**Search over biaxial strain in the (0001) plane for a target band gap in Ba2NF (P-3m1)**

For Ba2NF (P-3m1), the biaxial strain in the (0001) plane was sought at which the band gap equals 1.40 eV to within 0.02 eV, using VASP with PBE. Only the settings 0, +1.5, +3 and +4.5 % can be used for the runs.

The first setting tested was 0 %, giving 1.58 eV. A value that was too high was obtained with the first run, which used an extreme setting. Settings on one side only are left to be tried. +3 % was run next and yielded 1.39 eV. The target is thus reached at +3 %, with 1.39 eV, after two runs. If exactly 1.40 eV is required, interpolation between the runs gives a setting of about +2.84 %.